## A search among films with (100) faces for a given ionisation energy

Which of 9 films with (100) faces has an ionisation energy of 5.65 eV, within 0.10 eV? The ionisation energy is calculated for one candidate at a time, with HSE06@PBE in GPAW. Relaxation of the structures was done earlier, with PBEsol.

We start from known values of the band gap. Earlier calculations give them for all candidates, as listed below.

| candidate | crystal structure | film | band gap (eV) |
|---|---|---|---|
| InAlN2(100) | Pna2_1 | 14.3 Å | 2.1 |
| Al2GaAs3(100) | I-4m2 | 10.0 Å | 1.4 |
| Ga5SbAs4(100) | Imm2 | 8.2 Å | 1.5 |
| Si2CN4(100) | Aea2 | 13.8 Å | 5.2 |
| SnPb3Te2Se2(100) | C2/m | 21.6 Å | 0.5 |
| K2PtH4(100) | I4/mmm | 11.3 Å | 3.7 |
| Li2SnO3(100) | Cmc2_1 | 10.1 Å | 3.9 |
| Zn2GeSn2O8(100) | C2/m | 15.6 Å | 3.4 |
| NbAlO4(100) | C2/m | 5.8 Å | 5.8 |

Earlier results for films with (100) faces show a trend. Those with a larger band gap mostly have a higher ionisation energy. We use this to guide the choice.

The first candidate is InAlN2(100). Its ionisation energy comes out at 6.15 eV. The value exceeds the target. Al2GaAs3(100), whose band gap is smaller at 1.4 eV, is calculated next. It gives 5.59 eV. This crystal meets the target. The search took two runs.